This search uses PBE in CP2K to find out at which pressure the band gap of Ga3AlAs4 (P3m1) comes to 0.41 eV, within 0.02 eV. The available settings are limited to 0, 1, 2, 3 and 4 GPa.

We start at 0 GPa, which gives 0.33 eV. Run one used an extreme setting, and its value was too low. That leaves settings on one side only, and 1 GPa comes next, giving 0.42 eV. That is within tolerance of the target, so the search stops here after two runs. For exactly 0.41 eV, interpolating between the runs gives a setting of about 0.89 GPa.